Which of 14 crystals that contain oxygen has a band gap of 2.3 eV, within 0.2 eV? The band gap is calculated for one candidate at a time with PBE+D3 in ABINIT 10.8.3. All structures used here had previously been relaxed with PBE. Below, each candidate is listed with its mean atomic mass, which is known beforehand.

| candidate | mean atomic mass (u) |
|---|---|
| Ga2O3 (R-3) | 37 |
| CsAu3O2 (P-3m1) | 126 |
| Zn2GeSnO6 (R3) | 42 |
| CeTeO (half-Heusler) | 95 |
| AlGaIn2O6 (P-6m2) | 42 |
| BaNa2MgPNO8 (P3) | 27 |
| Al2O3 (R-3) | 20 |
| AlGa3O6 (R3) | 33 |
| ZnGeO3 (R-3) | 37 |
| Na2AlInSi4O12 (C2) | 25 |
| SiO2 (P3_121) | 20 |
| BaNa2MgN2O8 (P-3) | 26 |
| BaNa2MgP2O8 (P-3) | 28 |
| GaAgO2 (P6_3/mmc) | 52 |

Earlier results for crystals that contain oxygen show that those with a higher mean atomic mass mostly have a smaller band gap. This guides the choice of the next candidate.

First, BaNa2MgP2O8 is calculated. Its band gap is 5.1 eV.

The result is above the target. The next candidate, CeTeO, has a higher mean atomic mass of 95 u and gives 0.7 eV.

The result is below the target. The next candidate, GaAgO2, has a lower mean atomic mass of 52 u and gives 0.6 eV.

Contrary to the rule of thumb, GaAgO2 took the value further from the target. The mean atomic mass is evidently not the only factor, and the search goes on. Since the value is too low, the search turns to a lower mean atomic mass, choosing AlGa3O6 (33 u). It gives 2.9 eV.

Since the value is too high, the search turns to a higher mean atomic mass, choosing AlGaIn2O6 (42 u). It gives 1.6 eV.

To bring the value up, a crystal with a lower mean atomic mass is chosen: Ga2O3, at 37 u. It gives 2.4 eV.

Since the value is within the tolerance, this crystal is the answer, and no further crystals need to be checked.